Sought: one of 8 crystals that contain potassium with a band gap of 0.9 eV, within 0.2 eV. Candidates are calculated one at a time with rSCAN in GPAW 26.7.0. The structures used here were relaxed with PBEsol in advance. The mean atomic mass of each candidate is already known:

| candidate | mean atomic mass (u) |
|---|---|
| K5CuSe3 (P-62m) | 55 |
| KTiSe2 (R3m) | 61 |
| KPH2SO3 (Cm) | 19 |
| K3LiI4 (Pm-3m) | 79 |
| KLiBi2O6 (R3) | 56 |
| KLaC2O6 (Cm) | 30 |
| K4ZnP2 (R-3m) | 41 |
| K5AgSe3 (P-62m) | 60 |

The choice is guided by earlier results for crystals that contain potassium: a higher mean atomic mass usually comes with a smaller band gap.

1. The search starts with K4ZnP2, which gives 1.3 eV.
2. This is too high, so the next candidate has a higher mean atomic mass: KLiBi2O6, with 56 u. It gives 0.5 eV.
3. Following a linear estimate, the target should lie at a mean atomic mass of about 48 u. No remaining crystal is closer to this than K5CuSe3, at 55 u. Its result is 0.9 eV.

This is within the tolerance, and the search stops at this crystal after three runs.